## Finding the strain along [001] under uniaxial stress that gives Na2CO3 (C2/m) a chosen minimum direct gap

At what strain along [001] under uniaxial stress does the minimum direct gap of Na2CO3 (C2/m) reach 4.11 eV, to within 0.01 eV? We answer this with calculations using PBE+D3 in SIESTA. We can carry out runs at 0, +1, +2 and +3 % and at no other settings.

The first run, at +3 %, gives 4.04 eV. Starting at an end of the range gave a value that was too low. That leaves a single direction to search in, and the next choice is +2 %. It yields 4.08 eV. By a straight-line estimate from the two latest runs, we need about +1.2 %. The closest setting is +1 %, which gives 4.11 eV. That is close enough to the target of 4.11 eV, so we stop.